We looked for the share of Pb replaced by Sn at which the volume per atom of PbO (P4/nmm) comes to 20.2 Å³, give or take 0.1 Å³. All runs were done with PBE+D3(BJ) in VASP 6.6.1. The available runs cover 0, 25, 50, 75 and 100 %, and nothing in between or beyond.

At 50 %, the first result is 18.7 Å³. Too low so far. To see which way the value moves, we add a run at 75 %, which gives 18.2 Å³. This step took the value further from the target, so the next run is at 0 %, on the opposite side. The result is 20.2 Å³. This lands within the tolerance around the target of 20.2 Å³, so no further runs are needed.

Here are all the runs described above, in the order they were made.

\begin{tabular}{lr}
\hline
share replaced (\%) & volume per atom (Å³) \\
\hline
50 & 18.7 \\
75 & 18.2 \\
0 & 20.2 \\
\hline
\end{tabular}